I am searching 12 crystals that contain titanium for a longitudinal speed of sound of 9.931 km/s, within 0.100 km/s, calculating one candidate at a time with rigid-ion Morse in LAMMPS 22 Jul 2025. Here is the volume per atom of each candidate, as known from earlier work:

| candidate | structure | volume per atom (Å³) |
|---|---|---|
| ZrTiGe4O12 | C2 | 13.5 |
| Ba2SrTi3O9 | Cmmm | 12.6 |
| Sr3ZrTiO7 | I4mm | 14.3 |
| TiO2 | Pbcn | 10.4 |
| Sr4ZrTi3O12 | Im-3m | 12.6 |
| TiSiO4 | C222_1 | 18.9 |
| Ti3SnO8 | C222 | 11.9 |
| SrSc2TiO6 | R3 | 12.5 |
| BaSrZrTiO6 | P4_2/mmc | 13.4 |
| Sr2ZrTiO6 | Fm-3m | 13.1 |
| TiSi2GeO8 | Pm | 9.1 |
| Ba3Ti2SnO9 | Cmmm | 13.2 |

I go by a trend among crystals that contain titanium: a larger volume per atom usually comes with a lower longitudinal speed of sound.

First run: BaSrZrTiO6, with a longitudinal speed of sound of 7.138 km/s. That falls short, so I went to a smaller volume per atom with TiSi2GeO8 (9.1 Å³): 9.961 km/s. Close enough to 9.931 km/s. This is the one.